The exercise asked which of 10 films with (11-20) faces that contain tellurium had a minimum direct gap of 0.882 eV, within 0.060 eV. The minimum direct gap was calculated with r2SCAN+rVV10 in the unnamed code, one candidate at a time. The table below lists the mean nearest-neighbour distance of each candidate, taken from earlier calculations.

```
candidate             crystal structure                     film  mean nearest-neighbour distance (Å)
HgZnTe2(11-20)                      R3m                    6.8 Å                               2.6477
Pb5Te3Se2(11-20)                   R-3m                    8.9 Å                               2.9567
Zn4TeSe2S(11-20)                   P3m1                   10.0 Å                               2.3839
Lu2Tl5Bi3Te10(11-20)                  –  11 Å, Lu at the surface                               3.0576
MgZn2Te3(11-20)                    P3m1                    4.4 Å                               2.5915
CdPbTe2(11-20)                     R-3m                   11.2 Å                               2.9482
BeCdTeSe(11-20)                    P3m1                   12.5 Å                               2.3555
Sc2Tl5Bi3Te10(11-20)                  –  11 Å, Sc at the surface                               3.0184
ZnTe(11-20)                      P6_422                   11.4 Å                               2.6121
ZnInAsTe(11-20)                     R3m                    6.4 Å                               2.5161
```

Earlier data on films with (11-20) faces that contain tellurium showed a larger mean nearest-neighbour distance mostly paired with a smaller minimum direct gap. The next candidate was chosen with this in mind.

The first candidate was ZnInAsTe(11-20), whose minimum direct gap came out as 1.022 eV.

The last value exceeded the target, so MgZn2Te3(11-20), with its larger mean nearest-neighbour distance of 2.5915 Å, was calculated next, giving 2.996 eV.

The calculation for MgZn2Te3(11-20) moved the result away from the target. The rule of thumb had not held here, so mean nearest-neighbour distance could not be the whole story, and we went on. Since the last result was too high, a candidate with a larger mean nearest-neighbour distance was taken. For Lu2Tl5Bi3Te10(11-20) (3.0576 Å), 0.906 eV was obtained.

The value was close enough to 0.882 eV, and the search stopped with this crystal.